# On the strain along [0001] under uniaxial stress required for a given minimum direct gap of ZnBeTeSe (R3m)

The question considered here is which strain along [0001] under uniaxial stress gives ZnBeTeSe (R3m) a minimum direct gap of 1.260 eV, to within 0.005 eV. It is answered with LDA calculations carried out in GPAW. The geometries were not optimised in this step, having previously been relaxed with PBEsol. The set of settings at which calculations were possible is limited to 0, +1, +2 and +3 %.

A first run is made at 0 %, giving 1.368 eV.

A value that is too high at an extreme setting leaves only one direction open. Accordingly, +1 % was examined next, and it gave 1.345 eV.

The direction was correct but the step too small. A further run at +2 % yields 1.307 eV.

A straight line through the preceding two runs meets the target at approximately +3.2 %. Since +3 % is the nearest setting available, the calculation is made there, giving 1.259 eV.

The target is thus reached within the tolerance, and the search ends here.